# InS (single layer): the strain along the line at right angles to a shortest lattice vector under uniaxial stress that gives a wanted band gap

Question: which strain along the line at right angles to a shortest lattice vector under uniaxial stress gives InS (single layer) a band gap of 1.958 eV, to within 0.010 eV? Runs with the unnamed code at the r2SCAN level settle it. No setting other than 0, +0.8, +1.6 and +3.2 % can be run.

The run at 0 % comes first and gives 2.205 eV. Since the first run was already at an end of the range and came out too high, all remaining settings lie on one side. +1.6 % is next and gives 2.089 eV. From a straight line through the last two runs, the estimate is +3.41 %. The run at +3.2 %, nearest to it, gives 1.961 eV. That is within tolerance, so no further run is needed. The search took three runs.